Which of 8 crystals of space group P3m1 that contain carbon has a band gap of 0.746 eV, within 0.060 eV? Candidates are calculated one by one with HSEsol in VASP 6.6.1. Before this step, each structure was relaxed with PBE.

Available beforehand: mean atomic mass for every candidate.

```
candidate  mean atomic mass (u)
Sc2CS                      33.5
BaZn2TeC                   81.5
TiSiC2                     25.0
TiSi2C3                    23.3
Si3C5                      18.0
BaHg2TeC                  135.6
BaCd2TeC                  100.4
Ti3CO8                     23.6
```

Guide for the selection: in earlier results for crystals of space group P3m1 that contain carbon, mean atomic masses and band gaps mostly move in opposite directions. Starting point BaHg2TeC, result 0.000 eV. The result is below target, so BaCd2TeC, with a lower mean atomic mass of 100.4 u, is next. It gives 0.522 eV. From a linear estimate, the target lies at a mean atomic mass of about 85.3 u. BaZn2TeC has 81.5 u and yields 0.711 eV. This crystal meets the target within tolerance. The search stops here.